Selecting from crystals that contain zinc by Young's modulus

Among 9 crystals that contain zinc, we seek one whose Young's modulus is 37.0 GPa, to within 7.0 GPa. Runs in SevenNet with SevenNet-l3i5+D3(BJ) give the Young's modulus candidate by candidate. Earlier calculations give the mean nearest-neighbour distance of each candidate:

| candidate | mean nearest-neighbour distance (Å) |
|---|---|
| MgZnGe2O6 (Pmc2_1) | 1.93 |
| HfZn2SnO6 (R3) | 2.01 |
| MgZn2CdO4 (Pm) | 2.01 |
| ZnHgSe2 (P6_3mc) | 2.52 |
| ZnO (P4_2/mnm) | 1.96 |
| Na2HfZnO4 (C2/m) | 2.17 |
| ZnHg5S6 (Pm) | 2.48 |
| Zn3CdHg2S6 (Cm) | 2.40 |
| Zn2GeSnO6 (R3) | 1.95 |

For crystals that contain zinc, earlier results link a larger mean nearest-neighbour distance to a lower Young's modulus in most cases. The search uses this to pick candidates.

The search begins with Zn3CdHg2S6, whose Young's modulus is 49.3 GPa.

Since the value is too high, we choose ZnHg5S6, whose mean nearest-neighbour distance is larger at 2.48 Å. Its result is 36.0 GPa.

This is the crystal sought. The search takes two runs in all.